PET-MAD-S 1.6 calculations with UPET 0.3.1 locate the strain along [0001] under uniaxial stress giving Sc4AlN5 (R-3m) a volume per atom of 10.73 Å³ (tolerance 0.02 Å³). Calculations are available only at -2.4, -1.2, 0, +1.2 and +2.4 %.

At 0 %, the result is 10.65 Å³. The current value is too low, and stretching a crystal usually gives it more volume. The search therefore moves to +2.4 %, with 10.83 Å³. Linear estimation puts the target at about +1.1 %. The nearest setting available is +1.2 %, giving 10.74 Å³. This is within tolerance, and the search ends.